## Finding a crystal with the right substitution energy among silicon-doped crystals that contain nitrogen

The question here is which of 11 silicon-doped crystals that contain nitrogen has a substitution energy of 5.83 eV, within 0.30 eV. We calculate the substitution energy one candidate at a time with PBE in Quantum ESPRESSO 7.5.

From earlier calculations, we already know the distance to the site's neighbours of each candidate:

| candidate | crystal structure | defect | mean distance to neighbours (Å) |
|---|---|---|---|
| Ga4P3N | P-43m | Si-doped, cell of 32 atoms | 2.4198 |
| Ca2HN | P-3m1 | Si-doped, cell of 36 atoms | 2.7234 |
| Ge3N4 | P6_3/m | Si-doped, cell of 28 atoms | 1.7613 |
| GaN | wurtzite | Si-doped, cell of 36 atoms | 2.2646 |
| Ga4PN3 | P-43m | Si-doped, cell of 32 atoms | 2.3716 |
| YSc4N5 | R-3m | Si-doped, cell of 30 atoms | 2.5175 |
| AlGaIn2N4 | I-4 | Si-doped, cell of 32 atoms | 1.7961 |
| Sc3AlN4 | Pm-3m | Si-doped, cell of 32 atoms | 2.4051 |
| Sc3GaN4 | Pmm2 | Si-doped, cell of 32 atoms | 2.0071 |
| ScAlN2 | C2/m | Si-doped, cell of 24 atoms | 2.0668 |
| Sc2InN3 | P-3m1 | Si-doped, cell of 24 atoms | 2.4996 |

Earlier results for silicon-doped crystals that contain nitrogen show that those with a larger distance to the site's neighbours mostly have a higher substitution energy, and we use this to guide the choice. First up is Si-doped Sc2InN3, with a substitution energy of 5.39 eV. This is below the target. The next crystal is Si-doped YSc4N5, whose distance to the site's neighbours of 2.5175 Å is larger. It gives 5.93 eV. So this crystal is the one we wanted, and we are done.